For 11 crystals that contain vanadium, the volume per atom is calculated successively with BLYP in VASP 6.6.1 until one is found with a value of 13.493 Å³, within 0.100 Å³.

The following table lists the candidates together with their mean atomic mass, which is already known.

| candidate | mean atomic mass (u) |
|---|---|
| V2FeMo (Heusler) | 63.42 |
| V2CrFe (Heusler) | 52.43 |
| V3Co (Pm-3n) | 52.94 |
| VMo7 (P4/mmm) | 90.32 |
| V2FeW (Heusler) | 85.39 |
| V3Si (Pm-3n) | 45.23 |
| Zr3VC4 (Cmmm) | 46.58 |
| V4N (Pm-3m) | 43.55 |
| VB (Cmcm) | 30.88 |
| VRh (CsCl type) | 76.93 |
| VRu (CsCl type) | 76.01 |

In crystals that contain vanadium, a higher mean atomic mass has usually been associated with a larger volume per atom. This observation, limited to crystals that contain vanadium, guides the order in which candidates are examined. The initial candidate, VRu, gives a value of 14.133 Å³. As the result is too high, V2FeMo is chosen next, its mean atomic mass of 63.42 u being lower. It produces 13.582 Å³. This crystal thus satisfies the condition of the search, which ends here.